### Finding a crystal with a target mean nearest-neighbour distance among crystals that contain tin

In this example we have 8 crystals that contain tin and want to find one whose mean nearest-neighbour distance is 2.221 Å, within 0.020 Å. The mean nearest-neighbour distance is calculated for one candidate at a time, using rev-vdW-DF2 in VASP 6.6.1. The table below gives the mean atomic mass of each candidate, a value we already know before the search begins.

| candidate | structure | mean atomic mass (u) |
|---|---|---|
| BaSnO2 | Pma2 | 72 |
| MgGe2Sn3O6 | P4mm | 52 |
| Pd3Sn | Cu3Au type | 109 |
| PtSnSe4 | C2/m | 105 |
| TaPt2SnSe8 | P2/m | 110 |
| ZrSnSe4 | P2/m | 88 |
| Si3GeSn2C4 | R3m | 44 |
| GeSnSe3S | Pm | 77 |

Earlier results for crystals that contain tin show that those with a higher mean atomic mass mostly have a larger mean nearest-neighbour distance as well, and we can use this to guide our choice.

We begin with PtSnSe4, whose mean nearest-neighbour distance comes out as 2.575 Å. This is too high, so we next try a crystal with a lower mean atomic mass: BaSnO2, whose mean atomic mass is 72 u. It gives 2.210 Å. This crystal therefore meets the target of 2.221 Å within the tolerance, and the search stops after two runs.